# Ti4CoNi3Si4 (Pm): setting the in-plane stress by changing the biaxial strain in the (001) plane

This search looks for the biaxial strain in the (001) plane at which the in-plane stress of Ti4CoNi3Si4 (Pm) comes to 5.037 GPa, within 0.500 GPa. Each run uses MACE-MPA-0 in MACE 0.3.16. Only the values -2, -1, +1 and +2 % can be sampled in the calculations.

We start at -2 %. The result is -5.596 GPa.
The value so far is too low. We know that more stretching needs more tensile stress. The next run therefore used +1 %. It gave 2.494 GPa.
A linear estimate from the last two runs puts the target near +1.9 %. The closest setting is +2 %. It gives 4.824 GPa.
With 4.824 GPa at +2 %, the target of 5.037 GPa is met. In total, three runs were made.